We search 15 crystals that contain nickel for a density of 8.31 g/cm³, within 0.20 g/cm³, calculating one candidate after another with LAK as implemented in VASP 6.6.1. The candidates and their known mean atomic mass are as follows.

| candidate | structure | mean atomic mass (u) |
|---|---|---|
| NiIrSi4 | P4/mmm | 60.54 |
| Ni2RuGe6 | P-3m1 | 72.69 |
| Ni2Ru2SiGe | P4mm | 70.04 |
| AlNi | R-3m | 42.84 |
| GaNi5As | P4/mmm | 62.59 |
| AlNiCu2 | R-3m | 53.19 |
| Ti2TaNi2Si3 | Pm | 59.79 |
| V2Ni | antifluorite | 53.53 |
| Al6Ni2Ru | P-3m1 | 42.26 |
| NiPt2Ru | P4/mmm | 137.48 |
| Ni5Ge3 | C2/c | 63.92 |
| Al4Ni3Pt | Cmmm | 59.89 |
| NiSi2 | fluorite | 38.29 |
| NiRhAs | P4/nmm | 78.84 |
| TiNiSi2 | P4/mmm | 40.68 |

Earlier work on crystals that contain nickel suggests a helpful rule for them: where the mean atomic mass is higher, the density is mostly higher as well. This guides the choice.

The search opens with AlNiCu2, and its density is 7.04 g/cm³.

The value falls short, so we move to Ni5Ge3, with a higher mean atomic mass of 63.92 u, and obtain 8.35 g/cm³.

This crystal fits the target of 8.31 g/cm³, which ends the search.